Which of 12 crystals of three elements has a mean nearest-neighbour distance of 2.67 Å, within 0.05 Å? This is found by calculations with PBE in VASP 6.6.1, one candidate at a time. The mean atomic mass of each candidate is available beforehand. It is shown here.

\begin{tabular}{lr}
\hline
candidate & mean atomic mass (u) \\
\hline
Ba2MnS3 (P-6) & 71 \\
TiTaCu2 (Pmmm) & 89 \\
MgCd4O5 (R-3m) & 55 \\
Li5PCl2 (P2/m) & 17 \\
MgBe3O4 (P3m1) & 14 \\
Li4MgHg3 (Im-3m) & 82 \\
K2ReBr6 (Fm-3m) & 83 \\
DyAlO3 (R-3c) & 47 \\
Sc4Zr3O12 (R-3) & 34 \\
Ge2SnN4 (I-42d) & 46 \\
SiCO4 (F222) & 17 \\
Li18Si3Pb5 (P3m1) & 48 \\
\hline
\end{tabular}

Earlier results for crystals of three elements show that those with a higher mean atomic mass mostly have a larger mean nearest-neighbour distance. This is used to guide the choice.

The first choice is DyAlO3, with a result of 1.98 Å. The result is too low. A higher mean atomic mass is therefore sought. TiTaCu2 is chosen (89 u), and it gives 2.72 Å. This crystal is accordingly the one looked for, and no further crystals are examined.